Task: among 13 crystals of space group I-4m2 that contain nitrogen, find one whose longitudinal speed of sound is 8.7 km/s, within 0.1 km/s. Candidates are computed one after another. We use PET-OMat-S in UPET. Each candidate's volume per atom was calculated before. The values are listed here.

```json
[
  {"candidate": "Ga3As2N", "volume per atom (Å³)": 19.14},
  {"candidate": "Ga3B2N5", "volume per atom (Å³)": 9.17},
  {"candidate": "Hf4CN2", "volume per atom (Å³)": 13.57},
  {"candidate": "Al3P2N", "volume per atom (Å³)": 16.77},
  {"candidate": "Al5As2N3", "volume per atom (Å³)": 14.73},
  {"candidate": "Al2InP2N", "volume per atom (Å³)": 18.19},
  {"candidate": "Al3PN2", "volume per atom (Å³)": 13.42},
  {"candidate": "AlGa2As2N", "volume per atom (Å³)": 19.07},
  {"candidate": "Al3As2N", "volume per atom (Å³)": 18.17},
  {"candidate": "Al5In2N7", "volume per atom (Å³)": 12.02},
  {"candidate": "In3As2N", "volume per atom (Å³)": 24.36},
  {"candidate": "YSc2InN4", "volume per atom (Å³)": 12.76},
  {"candidate": "Sc5Al2InN8", "volume per atom (Å³)": 13.74}
]
```

The choice rests on earlier results for crystals of space group I-4m2 that contain nitrogen. There, a larger volume per atom mostly comes with a lower longitudinal speed of sound.

1. The search begins with Hf4CN2. It gives 5.5 km/s.
2. This is too low. So a crystal with a smaller volume per atom comes next. That is Ga3B2N5, with a volume per atom of 9.17 Å³. It gives 8.7 km/s.

This crystal fits. The search is complete after two runs.